Search over 14 crystals that contain lead for a minimum direct gap of 0.593 eV, within 0.090 eV. One revPBE calculation per candidate, run in FLEUR MaX-R8.1. Geometry relaxation was done separately, with PBEsol.

The mean atomic mass is already known for every candidate:

```json
[
  {"candidate": "Pb2TeSe (R-3m)", "mean atomic mass (u)": 155.24},
  {"candidate": "TiPb2O4 (I4/mmm)", "mean atomic mass (u)": 75.18},
  {"candidate": "PbTiO3 (P4mm)", "mean atomic mass (u)": 60.61},
  {"candidate": "BaTiPbO4 (I4mm)", "mean atomic mass (u)": 65.20},
  {"candidate": "HfPbO3 (cubic perovskite)", "mean atomic mass (u)": 86.74},
  {"candidate": "Pb2SeS (R-3m)", "mean atomic mass (u)": 131.36},
  {"candidate": "PbTe (rock salt)", "mean atomic mass (u)": 167.40},
  {"candidate": "PbSb2O6 (P-31m)", "mean atomic mass (u)": 60.75},
  {"candidate": "PbClF (P4/nmm)", "mean atomic mass (u)": 87.22},
  {"candidate": "SrTi2PbO6 (Fm-3m)", "mean atomic mass (u)": 48.65},
  {"candidate": "SnPbO3 (cubic perovskite)", "mean atomic mass (u)": 74.78},
  {"candidate": "PbTe (P6_3/mmc)", "mean atomic mass (u)": 167.40},
  {"candidate": "PbZrO3 (cubic perovskite)", "mean atomic mass (u)": 69.28},
  {"candidate": "Pb8Se5S3 (P2/m)", "mean atomic mass (u)": 134.29}
]
```

The choice of candidates follows a trend seen earlier for crystals that contain lead. Those with a higher mean atomic mass mostly have a smaller minimum direct gap.

Starting with PbZrO3: 2.519 eV.

Above target. Next is Pb2TeSe, with a higher mean atomic mass of 155.24 u: 0.546 eV.

This crystal meets the target within the tolerance. The search stops here.